Worked example: tuning the density of Na2TaNbO6 (R-3) through the strain along [0001] under uniaxial stress

Using VASP and PBE, we search for the strain along [0001] under uniaxial stress at which Na2TaNbO6 (R-3) reaches a density of 5.695 g/cm³ within 0.004 g/cm³. Calculations are available only at the following settings: -3, -2, -1 and 0 %.

A first calculation at 0 % returns 5.668 g/cm³. So far the result is too low. We know that stretching a crystal usually lowers its density. Following that, the next run uses -2 % and yields 5.724 g/cm³. From a linear estimate based on the last two results, the target lies near -1.0 %. At -1 %, the closest setting, the result is 5.696 g/cm³. We have reached the target of 5.695 g/cm³ within the tolerance, so we stop.